Out of 10 crystals of three elements we seek one whose minimum direct gap is 1.8 eV to within 0.2 eV, computing the minimum direct gap for one candidate at a time with G0W0@PBEsol in VASP 6.6.1. All calculations start from structures that were relaxed earlier with PBEsol. The mean atomic mass of each candidate is already known and is listed below.

| candidate | mean atomic mass (u) |
|---|---|
| LiScO2 (I4_1/amd) | 21 |
| Ga2AsP (R3m) | 61 |
| KYTe2 (R-3m) | 96 |
| TlBiS2 (R-3m) | 119 |
| Cd2TeSe (P-4m2) | 108 |
| LiTaO3 (R3c) | 47 |
| Si3GeO8 (Cmmm) | 24 |
| TiSiO4 (P6_3mc) | 23 |
| LiAgF2 (R-3m) | 38 |
| GaInP2 (Cm) | 62 |

In earlier results for crystals of three elements, those with a higher mean atomic mass mostly had a smaller minimum direct gap. This trend is used to decide which candidate to try next.

The first candidate is Cd2TeSe, with a minimum direct gap of 1.0 eV.

Since the value is too low, the next crystal should have a lower mean atomic mass. The choice is GaInP2, at 62 u, and it yields 1.7 eV.

With this the search is complete. This crystal meets the target of 1.8 eV within the tolerance.